Dependence of the strain normal to the plane of SnSiO4 (P2) on biaxial strain in the (100) plane

Calculations with PBE in VASP are used to find the biaxial strain in the (100) plane at which SnSiO4 (P2) has a strain normal to the plane of -0.972 %, within 0.100 %. Runs are possible only at the following settings: -1.6, -0.8, +0.8 and +1.6 %.

At -1.6 %, a value of 1.102 % is obtained in the first run. Because a crystal that is stretched in a plane usually gets thinner across it, and the value so far is too high, the search was moved to +0.8 %. A value of -0.501 % was found. From a straight line through the two most recent results, the target is expected near +1.51 %. At +1.6 %, the closest available setting, -1.020 % is obtained. This lies within the tolerance of the target, and the search is stopped here.

The runs described above are collected in the following table in chronological order.

```
strain (%)	normal strain (%)
-1.6	1.102
0.8	-0.501
1.6	-1.020
```